Identifying a crystal with a given longitudinal speed of sound among crystals of 5 elements

Which of 13 crystals of 5 elements has a longitudinal speed of sound of 6.8 km/s, within 0.1 km/s? The longitudinal speed of sound is calculated for one candidate at a time with SevenNet-l3i5 in SevenNet 0.13.0.

The mean atomic mass of each candidate is already known and is listed below.

\begin{tabular}{lrr}
\hline
candidate & structure & mean atomic mass (u) \\
\hline
Zr4TaNbW2C8 & P-1 & 68.9 \\
BaTiSnPbO6 & Ama2 & 60.7 \\
CrFeCoMo3B4 & Pm & 49.8 \\
BaSrHfTiO6 & F-43m & 54.7 \\
ZrHfSiGeO8 & I-4m2 & 41.5 \\
LaYScAlO6 & R3 & 39.6 \\
V4Co2Ni2Si3Ge & Fmm2 & 49.7 \\
MnFeCo2Ni2Pd2 & Pmmm & 69.9 \\
ZnBe2CdTeSe3 & Pmm2 & 70.0 \\
MnAl5Co2NiPt & Pm & 56.1 \\
TaNb3Ge4Sn2Sb2 & I4mm & 102.6 \\
AlGa4SbAsP3 & Cm & 59.5 \\
Mg2Zn4CdSnO8 & P1 & 41.8 \\
\hline
\end{tabular}

Among crystals of 5 elements, a higher mean atomic mass has mostly gone together with a lower longitudinal speed of sound in earlier results, and the choice of candidates is guided by this. We start with BaTiSnPbO6, which gives 3.8 km/s. With the result below the target, we continue with LaYScAlO6, whose mean atomic mass is lower at 39.6 u. It gives 6.9 km/s. The search thus ends with this crystal, which meets the target within the tolerance.